ZnTe (wurtzite): which biaxial strain in the (0001) plane gives a minimum direct gap of 0.89 eV, to within 0.01 eV? Calculations with LDA in Elk 10.4.9 should answer this. Structures were relaxed beforehand with PBEsol. The available settings are -1.5, 0, +1.5 and +3 %. No runs are possible between or beyond them.

Run 1, at 0 %, gives 1.12 eV. Result above target, direction not yet known. A further run at -1.5 % gives 1.14 eV. Reversed direction after a step the wrong way. The run at +1.5 % gives 1.05 eV.

Moving on in the same direction to +3 %, since the last step fell short, gives 0.88 eV. Inside the tolerance, so search finished. Total: four runs. By interpolation between the runs, the setting for exactly 0.89 eV is about +2.91 %.

Summary of the runs above, earliest first.

<table>
<tr><th>strain (%)</th><th>minimum direct gap (eV)</th></tr>
<tr><td>0</td><td>1.12</td></tr>
<tr><td>-1.5</td><td>1.14</td></tr>
<tr><td>1.5</td><td>1.05</td></tr>
<tr><td>3</td><td>0.88</td></tr>
</table>